### Finding the biaxial strain in the (0001) plane that gives a target density of states near the Fermi level for NbMoCN (P3m1)

Calculations with PBE in Quantum ESPRESSO were used to find the biaxial strain in the (0001) plane at which the density of states near the Fermi level of NbMoCN (P3m1) is 0.28 states/eV per atom, within 0.01 states/eV per atom. The setting can only take the values -2.4, -1.2, 0, +1.2 and +2.4 %.

The initial calculation at 0 % gives 0.31 states/eV per atom. Above the target, and one run cannot tell which way to move. At -1.2 %: 0.28 states/eV per atom. That is close enough to 0.28 states/eV per atom to be within the tolerance, so no further runs are needed.